### Lattice parameter a of Si (Cmcm) as a function of pressure

Which pressure brings the lattice parameter a of Si (Cmcm) to 3.767 Å, within 0.006 Å? PBE calculations in the unnamed code are made at several settings to find out. Runs are available only at 0, 2, 4, 6 and 8 GPa.

The first run, at 0 GPa, gives 3.854 Å. So far the value was too high. The next setting, 4 GPa, lies on the side indicated by the fact that pressure usually shortens the lattice parameters. Its result was 3.791 Å. By a straight line through the two latest values, the target lies at about 5.5 GPa. At 6 GPa, the nearest setting, the result is 3.763 Å. This lies within the tolerance of the target, so the search ends.